# Searching crystals of three elements for a chosen bulk modulus

This search runs through 10 crystals of three elements, one PET-OMAD-S calculation in UPET at a time, until a bulk modulus of 273.3 GPa, within 8.0 GPa, turns up. From earlier calculations, the mean nearest-neighbour distance of each candidate is known. The values are as follows.

\begin{tabular}{lrr}
\hline
candidate & structure & mean nearest-neighbour distance (Å) \\
\hline
Cs3RbBr4 & Pm-3m & 3.5585 \\
GaBAs2 & P-4m2 & 2.2082 \\
TiNbC2 & I4\_1/amd & 2.1669 \\
Si5GeSn2 & P1 & 2.4127 \\
VWC & Pmn2\_1 & 2.0347 \\
Ti4Fe3Re & Im-3m & 2.5707 \\
Nb3WMo3 & R3m & 2.6799 \\
Zr2GaBi & Amm2 & 2.7603 \\
KLaO2 & R-3m & 2.5550 \\
ZrTaN2 & P-6m2 & 2.2084 \\
\hline
\end{tabular}

Earlier results for crystals of three elements show that those with a larger mean nearest-neighbour distance mostly have a lower bulk modulus. This trend guides the choice of candidates.

The search starts with Ti4Fe3Re. Its bulk modulus is 193.1 GPa. Too low. We turn to GaBAs2, whose mean nearest-neighbour distance is smaller at 2.2082 Å, and obtain 92.4 GPa. The value for GaBAs2 moves the wrong way. Other factors besides the mean nearest-neighbour distance are at work, so we keep searching. Since the value lies below the target, we choose VWC for its smaller mean nearest-neighbour distance, 2.0347 Å. Its result is 277.0 GPa. This crystal fits the target, and the search finishes after three runs.